The question is simple to state: what strain along [0001] under uniaxial stress gives ZnIn2SnO6 (R3) a minimum optical phonon frequency of 103.45 cm⁻¹, to within 0.80 cm⁻¹? Calculations with r2SCAN in the unnamed code provide the answer. The settings at which I am able to carry out runs are -2.4, -1.2, 0, +1.2 and +2.4 %.

I start with a run at 0 % and obtain 113.33 cm⁻¹. The value so far is too high, but I do not yet know which way to go. A second run at −1.2 % gives 117.05 cm⁻¹. The linear estimate from the last two runs puts the target at about +3.2 %. The nearest setting I can use is +2.4 %, and there I get 103.47 cm⁻¹. With this I have reached 103.45 cm⁻¹ within the tolerance, after three runs in all.